Which of 12 crystals of space group Fddd has a volume per atom of 13.07 Å³, within 1.00 Å³? The volume per atom is calculated for one candidate at a time with PBE in VASP.

The candidates are listed below together with their mean atomic mass, which does not need to be calculated.

```
candidate,mean atomic mass (u)
VSi2,35.70
Si,28.09
ZrSi2,49.13
Sr2P,68.74
Zr,91.22
Ho2O,115.29
Ge,72.63
BN,12.41
SiO2,20.03
P,30.97
Nb2Br,88.57
Rb,85.47
```

Among crystals of space group Fddd, a higher mean atomic mass has mostly gone with a larger volume per atom in earlier results. This trend guides the choice of candidates. The first crystal to be calculated is Nb2Br, and the result is 19.82 Å³. The result is above the target. The search therefore moves to a crystal with a lower mean atomic mass, Ge (72.63 u), which gives 22.19 Å³. The calculation for Ge did not follow the rule of thumb and moved away from the target. This means the mean atomic mass does not account for everything, and further candidates are tried. Since the value is too high, a candidate with a lower mean atomic mass is chosen next. This is Sr2P, whose mean atomic mass is 68.74 u, and its result is 40.72 Å³. Contrary to the rule of thumb, Sr2P lies further from the target than the previous candidate. This shows that the mean atomic mass is not the only factor, and the search goes on. To bring the value down, the next candidate should have a lower mean atomic mass. The choice is P, at 30.97 u, which gives 22.62 Å³. Because the value is too high, the search turns to SiO2, which has a lower mean atomic mass (20.03 u). The calculation gives 13.68 Å³. At 13.68 Å³, the value for SiO2 is within the tolerance. The search is complete after five runs.